The aim here is a band gap of 1.55 eV for K3Ta2NbO9 (P4/mmm), to within 0.01 eV, by adjusting the biaxial strain in the (110) plane. Each trial is a calculation with PBEsol in GPAW. It helps to keep in mind that the calculations cover just -1, 0, +1 and +2 %, and nothing beyond these settings.

At 0 %, the starting point, the result is 1.57 eV. The value is above the target, but from one run we cannot yet tell which way the setting should change. A second run at +2 % gives 1.49 eV. With the target caught between 0 % and +2 %, a run at +1 % comes next. The result is 1.54 eV. The target of 1.55 eV has now been reached closely enough, and the search finishes after three runs.